Calculations with PET-OMat-S, performed in UPET, are used to find the biaxial strain in the (100) plane at which Ba2ZnBiSb (Ima2) has a volume per atom of 39.3 Å³, allowing a deviation of 0.1 Å³. Calculations are available only at the settings -1.2, 0, +1.2 and +2.4 %.

A first calculation at 0 % gives a value of 37.9 Å³. It is established that stretching a crystal usually gives it more volume. Since the value so far is too low, the search moved to +2.4 %, where the calculation gave 39.3 Å³. That result is within the tolerance, and the search is complete after two runs.